Problem: which of the 14 crystals of four elements has a minimum direct gap of 2.015 eV, to within 0.090 eV? The minimum direct gap is calculated with PBE+U in GPAW, one candidate at a time. The geometries used here come from relaxations with PBE. The candidates are listed below with their mean atomic mass, which is known beforehand.

<table>
<tr><th>candidate</th><th>mean atomic mass (u)</th></tr>
<tr><td>ScAlCu2O4 (P-3m1)</td><td>32.9</td></tr>
<tr><td>TaNbAg2O6 (R3)</td><td>58.6</td></tr>
<tr><td>NbAlSn2O6 (P4/mmm)</td><td>45.3</td></tr>
<tr><td>Rb3K3Au2O2 (P-4m2)</td><td>80.0</td></tr>
<tr><td>ScGaCu2O4 (P2/m)</td><td>38.2</td></tr>
<tr><td>TiMn2SnO6 (R3)</td><td>37.2</td></tr>
<tr><td>ZnCd2SnO4 (Pmm2)</td><td>59.1</td></tr>
<tr><td>KSbN2O8 (R-3)</td><td>26.4</td></tr>
<tr><td>K3Cr2CuO8 (P-3m1)</td><td>29.5</td></tr>
<tr><td>Cs2BiAsO4 (C2)</td><td>76.7</td></tr>
<tr><td>KSbP2O8 (R-3)</td><td>29.2</td></tr>
<tr><td>TaNbCu2O6 (R3)</td><td>49.7</td></tr>
<tr><td>KV2SbO8 (R-3)</td><td>32.6</td></tr>
<tr><td>AlGaCu2O4 (P-3m1)</td><td>36.0</td></tr>
</table>

Among crystals of four elements, a higher mean atomic mass has mostly gone with a smaller minimum direct gap in earlier results, and we use this to choose.

The calculation for NbAlSn2O6, taken first, gives 0.575 eV. Below target, so the next candidate has a lower mean atomic mass. This is KSbN2O8, at 26.4 u, giving 2.327 eV. The linear estimate for the mean atomic mass is about 29.8 u. The nearest candidate left is K3Cr2CuO8 (29.5 u), giving 1.931 eV. This is the crystal we were looking for, so the search ends here.